## The pressure at which La2MnAlO6 (P4/mmm) attains a given lattice parameter c

At what pressure does the lattice parameter c of La2MnAlO6 (P4/mmm) come to 7.6635 Å, within 0.0100 Å? This is settled by calculations with SevenNet-0 in SevenNet 0.13.0. No settings other than 0, 4, 8 and 16 GPa were accessible to the calculations.

At 4 GPa, the first run yields 7.8830 Å.

Since pressure usually shortens the lattice parameters and the present value is too high, 16 GPa is the natural next setting. It yields 7.6654 Å.

This is close enough to the target, and two runs suffice.